The pressure at which BaSn2PbO6 (P4/mmm) attains a lattice parameter c of 8.12 Å, within 0.01 Å, is sought through calculations with PBEsol in Quantum ESPRESSO. Results are available solely for 0, 5, 10 and 15 GPa.

A first calculation at 0 GPa yields 8.20 Å. It is known that pressure usually shortens the lattice parameters. As the value obtained so far is too high, 10 GPa is chosen next and yields 8.05 Å. By a straight line through the two latest runs, the target lies at about 5.3 GPa, so 5 GPa is next, giving 8.12 Å. As this lies within the tolerance, no further runs are needed. The search took three runs.

The table below gives every run in sequence.

```json
[
  {"pressure (GPa)": 0, "c (Å)": 8.20},
  {"pressure (GPa)": 10, "c (Å)": 8.05},
  {"pressure (GPa)": 5, "c (Å)": 8.12}
]
```